**Work function of films that contain indium: selection of a candidate**

The aim is to find which of 11 films that contain indium has a work function of 3.937 eV, within 0.030 eV. The work function is calculated for one candidate at a time with PBE in VASP 6.6.1. The table below lists the mean nearest-neighbour distance of each candidate, taken from earlier calculations.

```
candidate         crystal structure                    film  mean nearest-neighbour distance (Å)
Al2InN3(10-10)                P-3m1                  10.5 Å                                 1.97
MgIn3(111)               Cu3Au type                   8.0 Å                                 3.23
In2Au(100)                   P4/nmm                   3.5 Å                                 2.77
La2InCu2(101)                P4/mbm                   3.5 Å                                 2.75
ScAl2InN4(11-20)               R-3m                   4.6 Å                                 2.04
InNiCu(11-20)                  P3m1                   6.3 Å                                 2.59
AlInBi2(11-20)                 R-3m                   6.4 Å                                 2.93
In2Ni3Sb2(001)                 C2/m                   5.1 Å                                 2.54
InBP2(11-20)                   P3m1                   5.5 Å                                 2.10
InAg2(001)                        –  7 Å, Ag at the surface                                 2.91
InCd3(10-10)                   R-3m                   5.8 Å                                 2.92
```

The choice was guided by earlier results for films that contain indium, in which a larger mean nearest-neighbour distance mostly comes with a smaller work function.

The first calculation is for ScAl2InN4(11-20) and gives 4.492 eV. The value is above the target, and In2Ni3Sb2(001), with a larger mean nearest-neighbour distance of 2.54 Å, is tried next. It gives 4.275 eV. The value exceeds the target. Next is In2Au(100), whose mean nearest-neighbour distance is larger, at 2.77 Å. The result is 3.941 eV. This is the crystal being searched for, and the search ends after three runs.